## Tuning the minimum direct gap of HfO2 (Pca2_1) through the strain along [010] under uniaxial stress

This search concerns HfO2 (Pca2_1). We want its minimum direct gap to come to 4.57 eV, within 0.01 eV, by choosing the strain along [010] under uniaxial stress. Each setting is calculated with PBEsol in ABINIT. Only a fixed set of settings is available. These are -2.4, -1.6, -0.8 and 0 %.

At 0 %, the first run gives 4.63 eV. The first run sits at one end of the available settings. Its value is too high. Settings on one side remain to be tried. Next comes -1.6 %, with a result of 4.57 eV. The value lies within the tolerance. We stop after two runs.